# Adjustment of pressure to reach a target effective electron mass in AlB3N4 (Pmm2)

Calculations with PBE+D3(BJ) in GPAW are used to find the pressure at which the effective electron mass of AlB3N4 (Pmm2) comes to 0.76 mₑ, to within 0.01 mₑ. Calculations are available only at 0, 1.5, 3 and 4.5 GPa.

Initially, a run is made at 3 GPa. It returns 0.69 mₑ.

This is below the target. As a single run does not show which direction to take, a second run is made at 1.5 GPa. It gives 0.76 mₑ. This is within the tolerance of the target, and the search ends here.